# Finding the pressure at which ZnCdO2 (P4/mmm) reaches a chosen lattice parameter a

For ZnCdO2 (P4/mmm), the question is what pressure gives a lattice parameter a of 3.1636 Å, within 0.0030 Å. Runs at different settings were calculated in Quantum ESPRESSO with PBEsol. It should be kept in mind that runs are possible only at 0, 3, 6 and 12 GPa.

The value at 0 GPa, the first setting tried, is 3.2005 Å.

At this stage the value is too high. Since pressure usually shortens the lattice parameters, the search moved to 3 GPa, and the calculation there gave 3.1809 Å.

A linear estimate from the last two runs gives about 5.6 GPa. The next run is therefore made at 6 GPa, the nearest available setting, and gives 3.1635 Å.

This is within the tolerance of the target, so the search ends here.